The lattice parameter c of PtSn (NiAs type) was to be brought to 5.4734 Å, within 0.0020 Å, by choosing the share of Pt replaced by Ag. Each run used PET-OMAD-S in UPET. Runs were possible only at 0, 6.25, 12.5 and 25 %.

The first run, at 6.25 %, gave 5.4427 Å.

The value was below the target. With a single run the direction was unknown, so a second run followed at 25 %, giving 5.4734 Å. As this lay within the tolerance, the search stopped here, having used two runs.